PBEsol calculations in VASP are used to find, among 15 crystals that contain lithium, one with a band gap of 4.862 eV. A result within 0.200 eV counts as a match. Candidates are calculated one by one. Earlier calculations give the formation energy of each candidate. They are listed below.

<table>
<tr><th>candidate</th><th>structure</th><th>formation energy (eV/atom)</th></tr>
<tr><td>Li2Ag2TeSe</td><td>P4mm</td><td>-0.576</td></tr>
<tr><td>Li2VO2</td><td>C2/m</td><td>-1.797</td></tr>
<tr><td>LiIn2AgS4</td><td>I-4</td><td>-0.690</td></tr>
<tr><td>Li3ScPd4</td><td>Im-3m</td><td>-0.552</td></tr>
<tr><td>Li7BiO6</td><td>R3</td><td>-1.744</td></tr>
<tr><td>NaLi3Nb4N8</td><td>R-3m</td><td>-1.019</td></tr>
<tr><td>LiAsSe2</td><td>Cm</td><td>-0.564</td></tr>
<tr><td>LiAgF4</td><td>P2_1/c</td><td>-1.698</td></tr>
<tr><td>Li2TaNbP2I2</td><td>P-6m2</td><td>-0.479</td></tr>
<tr><td>LiBr</td><td>wurtzite</td><td>-1.660</td></tr>
<tr><td>LiCdN</td><td>half-Heusler</td><td>-0.033</td></tr>
<tr><td>LiIn2AgSe4</td><td>I-4</td><td>-0.606</td></tr>
<tr><td>LiGaTe2</td><td>I-42d</td><td>-0.579</td></tr>
<tr><td>NaLiIr2O6</td><td>R3</td><td>-1.117</td></tr>
<tr><td>Li2WO4</td><td>spinel</td><td>-2.270</td></tr>
</table>

Earlier data on crystals that contain lithium link the formation energy to the band gap. A higher formation energy there mostly means a smaller band gap. This directs the search.

Starting with Li2VO2 gives 0.441 eV. The result is below the target. The next candidate should have a lower formation energy. Li2WO4, at -2.270 eV/atom, gives 4.669 eV. This crystal is the match. The search took two runs.